Zn4Te3S (P-43m), band gap. Want 1.47 eV, within 0.01 eV. Will scan biaxial strain in the (001) plane. rSCAN calculations in GPAW. Note on geometry. Relaxed earlier with PBEsol, a different method. Settings are limited to -2.4, -1.6, -0.8 and 0 %. Other values cannot be run.

Initial setting 0 %. Got 1.53 eV.

The value from the first run was too high. That run was already at an end of the available settings. So the search moves to the one side left. Next is -1.6 %, with 1.47 eV.

This is within the tolerance of the target. The search ends.